Finding a target density among crystals of two elements

Among 9 crystals of two elements, we look for one whose density equals 6.2 g/cm³ within 0.4 g/cm³. VASP 6.6.1 calculates the density at the PBE level for one candidate at a time.

The table below lists the known mean atomic mass of each candidate.

```
candidate  structure  mean atomic mass (u)
IrRu           P-3m1                   147
Rb5Ag3          P3m1                    94
AlAg            P3m1                    67
TiO2        P4_2/mnm                    27
Rh3Mo       P6_3/mmc                   101
MnS             R-3m                    43
TiCu            C2/m                    56
Si9C5            R3m                    22
W3N8            Cmmm                    60
```

Earlier results for crystals of two elements show that a higher mean atomic mass mostly goes with a higher density. This guides the choice of the next candidate. The first candidate is IrRu, with a density of 17.2 g/cm³. The result exceeds the target. We move to a lower mean atomic mass and take TiCu (56 u), which yields 6.1 g/cm³. That result matches the target within the tolerance, and this crystal is the one the search looks for.